# Locating a target volume per atom within crystals of three elements

PBEsol calculations in SIESTA 5.4.2 are used to identify, among 10 crystals of three elements, a crystal whose volume per atom equals 11.82 Å³ within 0.50 Å³. One candidate is calculated at a time. For every candidate, the mean atomic mass is already available and is listed below.

| candidate | structure | mean atomic mass (u) |
|---|---|---|
| Ta3Si3C5 | Cm | 62 |
| MoSnS4 | Cmmm | 57 |
| HfTiS4 | R-3m | 59 |
| Y2Si2O7 | C2/m | 31 |
| GaAlN2 | Pmc2_1 | 31 |
| Sn3Se2S | Immm | 91 |
| SnSiO4 | I4_1md | 35 |
| NiAgSn8 | C222 | 112 |
| TiSiC2 | P-4m2 | 25 |
| Pt2SiSn | Pmn2_1 | 134 |

For crystals of three elements, it is known from earlier results that the volume per atom is mostly larger where the mean atomic mass is higher. This relation is applied when candidates are chosen. For Pt2SiSn, chosen as the starting candidate, the volume per atom is found to be 17.18 Å³. As the result is too high, Sn3Se2S is calculated next, its mean atomic mass of 91 u being lower. It yields 26.05 Å³. Against the rule of thumb, Sn3Se2S gives a value further from the target. The mean atomic mass is therefore not the only relevant factor, and further candidates are examined. As the result is too high, TiSiC2 is calculated next, its mean atomic mass of 25 u being lower. It yields 11.79 Å³. The target of 11.82 Å³ is thus met by this crystal, and no further candidates were examined.